Problem: determine the strain along [0001] under uniaxial stress that gives Ag (hcp) a volume per atom of 17.79 Å³ ± 0.01 Å³. Method: PBE, as run in GPAW. Only the settings -1, -0.5, 0, +0.5 and +1 % can be computed.

A first calculation at -0.5 % gives 17.83 Å³.

Result so far: too high. Physical basis for the next step: stretching a crystal usually gives it more volume. Next setting: -1 %, giving 17.79 Å³.

This agrees with the target of 17.79 Å³ to within the tolerance, which ends the search after two runs.